The question is at which biaxial strain in its plane the film height of AlGa2In3Se6 (single layer) comes to 5.03 Å, within 0.01 Å. It was answered by calculations with PET-OMat-S using UPET. Runs are restricted to the settings 0, +1.2, +2.4 and +4.8 %.

A first run was made at +1.2 % and gave 5.08 Å. As the value was too high and the direction of change was not yet known, a second run was made at +4.8 %. It gave 4.94 Å. According to a straight line through the two latest results, the target lies at about +2.5 %. At +2.4 %, the nearest possible setting, 5.03 Å was obtained. As this falls within the tolerance, no further settings were examined.

The runs described above are listed in the following table in the order in which they were performed.

```
strain (%)  height (Å)
1.2               5.08
4.8               4.94
2.4               5.03
```